**Search over the pressure for a specified minimum direct gap in AlGaIn2S6 (R3)**

The aim here is to find the pressure at which AlGaIn2S6 (R3) has a minimum direct gap of 0.92 eV, within 0.02 eV, using PBEsol+D3(BJ) calculations in GPAW. The geometries used here were obtained from an earlier relaxation with PBE. Only the settings 0, 1, 2 and 4 GPa are available for runs in this workflow.

A first calculation at 0 GPa returns 0.74 eV. With the first run at the limit of the range giving too low a value, the remaining settings all lie on one side of it. Of these, 1 GPa is taken next. The result is 0.84 eV. A linear estimate from the last two results puts the target at roughly 1.8 GPa, so the next run is at 2 GPa. It gives 0.93 eV. As this falls within the tolerance, the search is complete after three runs.